Using PBEsol in CP2K 2026.2, we vary the biaxial strain in the (001) plane for Ta2O5 (Pbam) until its volume per atom comes to 16.2 Å³, within 0.1 Å³. The set of possible settings is limited to -3, -2, -1 and 0 %.

Starting at 0 %, we get 16.9 Å³. The current result is too high. We know that stretching a crystal usually gives it more volume, so we move to -2 %, and the value there is 16.2 Å³. That is close enough to the target of 16.2 Å³, and the search stops.